Biaxial strain in the (001) plane needed for a target volume per atom in Y3Sc4N7 (Cm)

Y3Sc4N7 (Cm): vary biaxial strain in the (001) plane until the volume per atom is 12.74 Å³ (tolerance 0.03 Å³). Calculated with PBE using Quantum ESPRESSO. Runs are available only at -3, -2, -1 and 0 %.

First run at 0 % gives 12.91 Å³. -1 % was chosen next because stretching a crystal usually gives it more volume and the value so far is too high. It gives 12.72 Å³.

The result is close enough to 12.74 Å³. Search ends. Interpolation between the bracketing runs gives about -0.89 % for 12.74 Å³.